The task is to find which of 9 crystals of space group P4/mmm has a volume per atom of 13.063 Å³, within 0.300 Å³. We calculate the volume per atom one candidate at a time with SevenNet-0 in SevenNet. Each candidate's mean atomic mass is already known and appears below.

```
candidate    mean atomic mass (u)
Cs2YTa2O8                   64.97
Ti2Nb2Co5Ni                 63.49
La6InHgC2                  117.29
MnFeBi2O6                   62.47
Ca2MgPN                     29.89
Y2Ga8Co                     72.23
Al2CoCuRu2                  63.10
La2TiRuO6                   52.28
TiCrC2                      30.97
```

The choice draws on earlier results for crystals of space group P4/mmm: where the mean atomic mass is higher, the volume per atom is mostly larger as well.

First, La2TiRuO6 yields 12.544 Å³. That is too low, so the next candidate has a higher mean atomic mass: MnFeBi2O6, at 62.47 u. It gives 12.217 Å³. The value for MnFeBi2O6 goes the wrong way despite its mean atomic mass. The rule of thumb has limits, and the search carries on. To raise the value, we pick a crystal with a higher mean atomic mass, Cs2YTa2O8 at 64.97 u. It gives 17.887 Å³. That is too high, so the next candidate has a lower mean atomic mass: Al2CoCuRu2, at 63.10 u. It gives 12.997 Å³. That value meets the target, which identifies this crystal and ends the search.